## Which of the crystals of two elements has the minimum direct gap we need

This search covers 11 crystals of two elements and looks for a minimum direct gap of 3.247 eV within 0.200 eV, using r2SCAN+D4 as implemented in VASP for one candidate after another. From earlier calculations we already know the volume per atom of every candidate. Here they are:

| candidate | volume per atom (Å³) |
|---|---|
| MgTe (wurtzite) | 33.35 |
| SbBr3 (C2/m) | 34.21 |
| BiI (C2/m) | 41.35 |
| TeBr2 (rutile) | 42.83 |
| Sb2Te3 (R-3m) | 33.02 |
| AlN (wurtzite) | 10.31 |
| Na2S (antifluorite) | 22.61 |
| La2O3 (P-3m1) | 16.24 |
| Sb2Se3 (R-3m) | 27.26 |
| SiO2 (P4_12_12) | 13.73 |
| Sb2S3 (R-3m) | 24.40 |

A useful guide for crystals of two elements: in earlier results, a larger volume per atom mostly came with a smaller minimum direct gap. We choose candidates with this in mind. We begin with Sb2Se3 and obtain 0.201 eV. Too low. The next candidate is SiO2, with a smaller volume per atom of 13.73 Å³, and it gives 6.428 eV. Fitting a straight line to the last two results gives an estimated volume per atom of 20.64 Å³. Na2S, at 22.61 Å³, is the best match left. It yields 3.173 eV. That is within the tolerance, so this is the crystal we were looking for.